At which biaxial strain in the (0001) plane does Zn12WMo (R-3m) reach a mean nearest-neighbour distance of 2.60 Å, within 0.01 Å? This is determined by calculations with PBE in GPAW 26.7.0. The data set contains runs at -4.5, -3, -1.5 and 0 % and at no other settings.

The search starts at 0 %, which gives 2.72 Å. Value so far: too high. Physically, stretching a crystal usually moves its atoms apart. The search therefore moves to -1.5 %, with the result 2.68 Å. From the last two points, a straight line predicts the target at about -4.5 %. Running at -4.5 %, the nearest available value, gives 2.60 Å. This value meets the target within the tolerance, and the search is finished after three runs.